I ask at which biaxial strain in the (0001) plane the band gap of SnSe2 (CdI2 type) reaches 0.682 eV, within 0.020 eV, and answer this with G0W0@LDA calculations in ABINIT. Before these calculations, I relaxed the crystal structures with a different method, PBE+D3(BJ). I could only run calculations at -1, 0, +1 and +2 %, so the answer is restricted to these settings.

The initial run at +2 % gives a value of 0.423 eV. My first result, obtained at one limit of the settings, was below the target. With only one direction left to explore, I ran +1 % next and obtained 0.558 eV.

A straight line through the last two runs reaches the target at about +0.1 %. The nearest available setting is 0 %, which gives 0.692 eV. The result agrees with 0.682 eV within the tolerance, which concluded the search. In total I made three runs.